To find a formation energy of −2.58 eV/atom within 0.05 eV/atom among 11 crystals that contain silicon, we calculated the candidates one at a time with PBEsol in VASP 6.6.1.

Earlier calculations give the volume per atom of each candidate, listed below.

```
candidate   structure  volume per atom (Å³)
Si3SnSe8         Pmmm                22.626
Ni7PtSiGe7         Cm                13.368
SiGe2Sn3         P3m1                28.061
Ru2SiGe         P-3m1                12.933
Li2Si            R-3m                16.352
HfSiSe         P4/nmm                17.536
Si2Ge3Sn           Cm                23.689
SiPbS4            I-4                25.421
TiSi2SnO8       I-4m2                10.194
Si3As4         P6_3/m                24.575
Ti2NiPtSi2     Pmn2_1                13.722
```

Among crystals that contain silicon, a larger volume per atom has mostly gone with a higher formation energy in earlier results, and the search uses that as a guide. The search begins with SiPbS4, at −0.33 eV/atom. Too high. We move to a smaller volume per atom and try TiSi2SnO8 (10.194 Å³), which gives −2.56 eV/atom. This is the crystal the search was after, found after two runs.